Which of 9 films with (11-20) faces has an ionisation energy of 3.719 eV, within 0.100 eV? I calculate the ionisation energy candidate by candidate with PBEsol in Quantum ESPRESSO 7.5. Earlier calculations give the following band gap for the candidates.

| candidate | crystal structure | film | band gap (eV) |
|---|---|---|---|
| YCuO2(11-20) | R-3m | 7.0 Å | 2.1 |
| KMgAs(11-20) | P6_3mc | 4.5 Å | 1.0 |
| Sc2CO(11-20) | P-6m2 | 3.8 Å | 0.3 |
| InAgSe2(11-20) | P3m1 | 4.3 Å | 1.7 |
| Cs4CuRhC4(11-20) | P-3m1 | 5.6 Å | 0.6 |
| MgSiN2(11-20) | R-3m | 5.7 Å | 2.2 |
| SrCa3O4(11-20) | R-3m | 3.4 Å | 2.3 |
| HfSiC2(11-20) | R3m | 9.8 Å | 0.8 |
| Al3In2As2P3(11-20) | R3m | 4.0 Å | 1.9 |

Guide for the search: among films with (11-20) faces, earlier results show that a larger band gap mostly comes with a higher ionisation energy.

The first candidate is YCuO2(11-20), which gives 4.003 eV.

Since the result exceeds the target, I choose Al3In2As2P3(11-20), with a smaller band gap of 1.9 eV. It yields 5.642 eV.

The result for Al3In2As2P3(11-20) went against the expected direction, so the band gap is not all that matters. I carry on with the search. With the result above the target, I go to a smaller band gap and calculate HfSiC2(11-20) (0.8 eV). It gives 3.781 eV.

That matches the target of 3.719 eV within the tolerance, and I stop after three runs.